## Finding the thickness of a film with (10-10) faces at which MgTe (wurtzite) reaches a target mean nearest-neighbour distance

The mean nearest-neighbour distance of MgTe (wurtzite) is to be brought to 2.747 Å, within 0.002 Å, by choosing the thickness of a film with (10-10) faces. The calculations use MACE with MACE-MPA-0. Calculations can be done at 4, 7.9, 11.9 and 15.8 Å and at no other setting.

Starting at 11.9 Å, the result is 2.765 Å. Too high as it stands, the result leaves the direction open, so a second run is made at 7.9 Å, giving 2.746 Å. The result lies close enough to 2.747 Å, so the search stops after two runs.